Finding the biaxial strain in the (100) plane at which HfTi3N4 (C2/m) reaches a target strain normal to the plane

To determine at which biaxial strain in the (100) plane the strain normal to the plane of HfTi3N4 (C2/m) comes to 2.927 % (within 0.300 %), we performed a series of SevenNet-0 calculations with SevenNet. Runs can be carried out only at -2.4, -1.2, +1.2 and +2.4 %, with no intermediate settings.

The first run, at +1.2 %, gives −1.444 %.
With the current value too low, the choice of the next setting follows from the fact that a crystal that is stretched in a plane usually gets thinner across it. Accordingly, −2.4 % is calculated next and yields 2.843 %.
The result lies close enough to 2.927 % to fall within the tolerance, and no further runs are needed.